Using PET-OMat-S in UPET, we search for the biaxial strain in the (100) plane at which the mean nearest-neighbour distance of TiNi3Ru3W (Pmm2) equals 2.6060 Å within 0.0006 Å. The settings you can choose from are 0, +1.5, +3 and +4.5 %, and nothing in between can be run.

The calculation at 0 % comes out at 2.6136 Å. Our first run sat at the end of the range of settings, and its value came out too high. Only settings on one side remain, so we try +1.5 % next, which gives 2.6100 Å.

Drawing a straight line through the last two results, we expect the target at about +3.2 %. We run at the closest available setting, +3 %, and get 2.6061 Å. We are within the tolerance now, so the search stops here after three runs.

The table below lists all the runs described above, in the order in which they were made.

| strain (%) | mean nearest-neighbour distance (Å) |
|---|---|
| 0 | 2.6136 |
| 1.5 | 2.6100 |
| 3 | 2.6061 |